Using Quantum ESPRESSO with PBEsol, I determine which of 8 films that contain titanium has an electron affinity of 5.49 eV, to within 0.07 eV, by calculating one candidate after another.

Earlier calculations give the following band gap for the candidates.

| candidate | crystal structure | film | band gap (eV) |
|---|---|---|---|
| TiSnS4(110) | Imma | 7.5 Å | 0.584 |
| TiTl2F6(11-20) | P-3m1 | 11.8 Å | 3.760 |
| Ti2N2O(010) | Cc | 5.1 Å | 1.747 |
| HfTiO4(100) | C2/m | 15.0 Å | 1.983 |
| TiSiN2O(010) | Cc | 8.7 Å | 1.769 |
| TiSiGeC(11-20) | P3m1 | 5.4 Å | 0.501 |
| TiSnO4(100) | Pmn2_1 | 6.2 Å | 1.683 |
| Sr2HfTiO6(100) | I4/m | 11.2 Å | 3.072 |

Among films that contain titanium, a larger band gap has mostly gone with a smaller electron affinity in earlier results. I let this guide my choice. My first calculation is for TiSiN2O(010). It gives 3.37 eV. The last value is too low. I continue with TiSnS4(110), whose band gap of 0.584 eV is smaller, and get 5.51 eV. This crystal is the one I was looking for, so the search ends here.